At which biaxial strain in the (001) plane does the volume per atom of HfTiO4 (I-4m2) reach 13.01 Å³, within 0.01 Å³? Calculations with PBE in VASP 6.6.1 should answer this. Keep in mind that runs are restricted to -0.75, 0, +0.75 and +1.5 %.

The search begins at 0 %, with a result of 12.93 Å³. The value so far is too low. Since stretching a crystal usually gives it more volume, the next setting to try is +0.75 %. It gives 13.00 Å³. Good enough. The search is finished.